The band gap of Ca2In2O5 (Ima2) depends on the biaxial strain in the (001) plane. We seek the setting that gives 0.99 eV, within 0.01 eV, using calculations with PBE in CP2K. Only the settings -1, -0.5, 0, +0.5 and +1 % may be used for runs. Intermediate values are not accessible.

At -0.5 %, the initial run gives 1.02 eV. This value is too high. One run alone cannot show which way to go, so we next calculate at +0.5 %, with the result 0.95 eV.

Drawing a straight line through the two most recent points, we expect the target at roughly -0.07 %. The closest setting we can use is 0 %. It gives 0.99 eV. The result therefore meets the target within the tolerance. In total, three runs were needed.